## Matching a target mean nearest-neighbour distance within crystals that contain antimony

I looked for a crystal among 10 crystals that contain antimony whose mean nearest-neighbour distance is 2.59 Å, allowing 0.02 Å either way, using PET-OMat-S in UPET on one candidate at a time. For each candidate the table gives the known mean atomic mass.

```json
[
  {"candidate": "Ga2SbAs (Pmc2_1)", "mean atomic mass (u)": 84},
  {"candidate": "GaSbTe2S (Imm2)", "mean atomic mass (u)": 96},
  {"candidate": "Al2Ga2SbAsP2 (C2)", "mean atomic mass (u)": 57},
  {"candidate": "AlGa3Sb4 (P3m1)", "mean atomic mass (u)": 90},
  {"candidate": "CdSb (zinc blende)", "mean atomic mass (u)": 117},
  {"candidate": "TmSb (rock salt)", "mean atomic mass (u)": 145},
  {"candidate": "GaB2SbN2 (P3m1)", "mean atomic mass (u)": 40},
  {"candidate": "Al3GaIn2Sb5As (Cm)", "mean atomic mass (u)": 89},
  {"candidate": "Al2In3SbAs4 (Cm)", "mean atomic mass (u)": 82},
  {"candidate": "Rb3SbSe4 (I-42m)", "mean atomic mass (u)": 87}
]
```

Among crystals that contain antimony, a higher mean atomic mass has mostly gone with a larger mean nearest-neighbour distance in earlier results, so I let that guide which candidate to try.

1. For CdSb, the first candidate, I get 2.84 Å.
2. To bring the value down I go to a lower mean atomic mass: AlGa3Sb4 at 90 u gives 2.69 Å.
3. Drawing a straight line through the two most recent results, the target corresponds to a mean atomic mass of roughly 72 u. Of the candidates left, Al2In3SbAs4 (82 u) is nearest, and its result is 2.58 Å.

I stopped here, since this crystal fits the target of 2.59 Å.